Here we search 11 crystals that contain lanthanum for a band gap of 2.6 eV, allowing 0.1 eV either way. Every calculation is a PBEsol run in Quantum ESPRESSO 7.5, made for one candidate before moving on. For each candidate the volume per atom has been calculated before, and the values are listed in the table.

\begin{tabular}{lr}
\hline
candidate & volume per atom (Å³) \\
\hline
La2HgSi2Pb (Imm2) & 25.224 \\
LaGaIn (P-6m2) & 25.712 \\
KLaTi2O6 (Fm-3m) & 11.689 \\
KLaF4 (P-6m2) & 13.606 \\
La4HN3F2 (Pm) & 16.906 \\
RbLaTiO4 (I4mm) & 16.159 \\
CaLaAlO4 (I4mm) & 11.959 \\
La2ZnSnO6 (P4/mmm) & 12.848 \\
Ba2LaTaO6 (C2/m) & 15.844 \\
La2AlGaO6 (P4/mmm) & 11.163 \\
LaH2 (fluorite) & 14.566 \\
\hline
\end{tabular}

In earlier results for crystals that contain lanthanum, those with a larger volume per atom have mostly had a smaller band gap, so we choose candidates with this in mind.

Starting with Ba2LaTaO6, the calculation gives 3.6 eV. Since the value is too high, we choose La4HN3F2, with a larger volume per atom of 16.906 Å³, and obtain 1.3 eV. A straight line through the last two results puts the target at a volume per atom of about 16.306 Å³. Of the candidates left, RbLaTiO4 (16.159 Å³) comes nearest, and it gives 2.6 eV. This is the crystal we were looking for, so the search ends here.